**Picking one of the crystals of space group P6_3/mmc by its net spin moment per atom**

In this example we search among 14 crystals of space group P6_3/mmc. The goal is a net spin moment per atom of 0.588 μB, within 0.090 μB. We run PBE+U calculations in VASP, one candidate after another. For each candidate, the volume per atom has been calculated before. These values are collected below.

```
candidate    volume per atom (Å³)
Eu10Au3Ru                   33.19
Cs3Mg2NiF9                  15.89
Gd2FeNi3                    16.13
GdCo6Ni3As5                 14.24
CsNiF3                      18.38
Ba3V2NiO9                   13.35
EuZn3Si3                    21.05
Rb3MnCo2F9                  15.85
EuAl9Pt                     18.93
Rb3Mg2FeF9                  15.11
Eu2Ga3Ni                    20.73
Ba3NiRu2O9                  13.83
Mn2CrInO5                   13.11
Ba3VRh2O9                   13.43
```

For crystals of space group P6_3/mmc, a larger volume per atom mostly goes with a larger net spin moment per atom. Earlier results show this. It helps us pick the next candidate.

1. The first candidate is Ba3NiRu2O9. Its net spin moment per atom comes out as 0.000 μB.
2. The value lies below the target. The next candidate should have a larger volume per atom. Cs3Mg2NiF9 has 15.89 Å³, and it gives 0.133 μB.
3. A linear estimate from the last two results places the target near a volume per atom of 22.94 Å³. The closest remaining candidate is EuZn3Si3, at 21.05 Å³, giving 1.031 μB.
4. A straight line through the last two results puts the target at a volume per atom of about 18.50 Å³. Of the remaining candidates, CsNiF3 comes nearest (18.38 Å³), and it gives 0.400 μB.
5. By a straight line through the last two points, the target lies near 19.18 Å³ in volume per atom. EuAl9Pt (18.93 Å³) is nearest and gives 0.652 μB.

This crystal is the one we wanted. The search ends after five runs.